The aim is to find the strain along [0001] under uniaxial stress that gives SrMg2As2 (P-3m1) a basal-plane lattice thermal conductivity at 300 K of 7.39 W/(m K), within 0.10 W/(m K). This is worked out with a series of calculations using PBEsol in VASP. Results can be obtained for 0, +1.5, +3 and +4.5 % and nothing in between.

A first calculation at +4.5 % yields 5.39 W/(m K). The opening run sat at one end of the range of settings, and its value was too low. With only one direction left to explore, we move to +3 %, which produces 6.10 W/(m K). The linear estimate from the last two runs is about +0.3 %. The nearest setting to that is 0 %, and the run there gives 7.37 W/(m K). This is close enough to the target of 7.39 W/(m K), and the search stops.